Searching crystals of space group C2/m that contain carbon for a target transverse speed of sound

Here 10 crystals of space group C2/m that contain carbon are checked one at a time for a transverse speed of sound of 4.75 km/s, to within 0.10 km/s, using PET-OMat-S in UPET.

From earlier calculations, we already know the volume per atom of every candidate. The table lists them.

| candidate | volume per atom (Å³) |
|---|---|
| V3CN2 | 8.861 |
| W6C5 | 11.044 |
| Hf4CN3 | 11.896 |
| Ta6CN2 | 13.655 |
| HfTi3C4 | 10.834 |
| Ti5MoC6 | 10.170 |
| Hf2Nb4C3 | 14.947 |
| ZrHf2WC4 | 11.991 |
| Hf6CN5 | 11.818 |
| TaV2CrC4 | 9.570 |

Among crystals of space group C2/m that contain carbon, a larger volume per atom has mostly gone with a lower transverse speed of sound in earlier results. That guides the choice here.

First up is Ta6CN2, with a transverse speed of sound of 2.60 km/s.

That is below the target. A crystal with a smaller volume per atom should help, so Ti5MoC6 (10.170 Å³) is next, giving 5.68 km/s.

By a linear estimate, the target needs a volume per atom of about 11.222 Å³. Among the remaining crystals, W6C5 is closest at 11.044 Å³. Its result is 3.30 km/s.

Drawing a straight line through the last two results, the target should lie near a volume per atom of 10.512 Å³. The closest remaining candidate is HfTi3C4 (10.834 Å³), which gave 4.68 km/s.

Found it after four runs. The search ends.